The target is a change in volume per atom of -7.77 % for SrCN2 (R-3m), with a tolerance of 0.40 %. The setting varied is the pressure. Each run uses PBEsol in Quantum ESPRESSO. The set of possible settings was limited to 2, 4, 6 and 8 GPa.

The starting point is 2 GPa. It gives -3.07 %.

Since the first setting lies at one end of the range, a result that is too high leaves only one side open. The search moves to 4 GPa. This run gives -5.70 %.

By a linear estimate, the target lies at roughly 5.6 GPa. The run is made at 6 GPa, the nearest available setting. It returns -8.01 %.

This value meets the target of -7.77 % within the tolerance. The search is complete.